For Na2LiSc3S6 (P2/m), the aim is a lattice parameter b of 3.76 Å, within 0.02 Å, and the pressure needed for it is sought through calculations with PBE in VASP. Runs could be performed at 0, 5, 10 and 20 GPa and at no other settings.

The search begins at 20 GPa, which gives 3.54 Å. Here the value was too low, and pressure usually shortens the lattice parameters. The next setting chosen on that basis was 5 GPa, giving 3.72 Å.

The last two runs, joined by a straight line, point to about 1.7 GPa. The closest available setting, 0 GPa, gives 3.81 Å. No setting met the target. The neighbouring settings 0 GPa and 5 GPa bracket the target of 3.76 Å, but neither result falls within the tolerance. The closer of the two is 5 GPa, with 3.72 Å, and a straight line between the two results reaches the target at about 2.8 GPa.